Target: a maximum zone-centre phonon frequency without LO shift of 163 cm⁻¹ ± 20 cm⁻¹, sought among 13 crystals that contain cadmium. Each candidate is a separate MACE-MPA-0 calculation in MACE 0.3.16.

The candidates and their volumes per atom, as obtained in earlier calculations, are as follows:

| candidate | volume per atom (Å³) |
|---|---|
| Nb2Cd3Bi4 (P-43m) | 31.78 |
| MgZn2CdS4 (P3m1) | 22.42 |
| CaCdAsI (P-6m2) | 34.53 |
| CdSnH2O4 (Pm) | 10.60 |
| In2Cd2O5 (P6_3/mmc) | 15.34 |
| CdPb2Se3 (P-3m1) | 27.77 |
| ZnCd2SnO4 (P3m1) | 16.19 |
| Cd3CuO4 (C2/m) | 12.79 |
| Mg3Cd2Se2S3 (R3m) | 26.03 |
| MgSc4CdO8 (F-43m) | 12.79 |
| Cd2Ag3BiO6 (C2/m) | 16.65 |
| GaCdS2Cl (P2/m) | 24.33 |
| Be2CdHgS4 (P3m1) | 20.10 |

Earlier work on crystals that contain cadmium suggests that their volumes per atom and maximum zone-centre phonon frequencies without LO shift mostly move in opposite directions, a larger volume per atom going with a lower maximum zone-centre phonon frequency without LO shift. That guided the selection here.

The first candidate is GaCdS2Cl, with a maximum zone-centre phonon frequency without LO shift of 356 cm⁻¹.

With the result too high, the next choice is CdPb2Se3, which has a larger volume per atom (27.77 Å³). The calculation gives 163 cm⁻¹.

That matches 163 cm⁻¹ closely enough, so the search stops after two runs.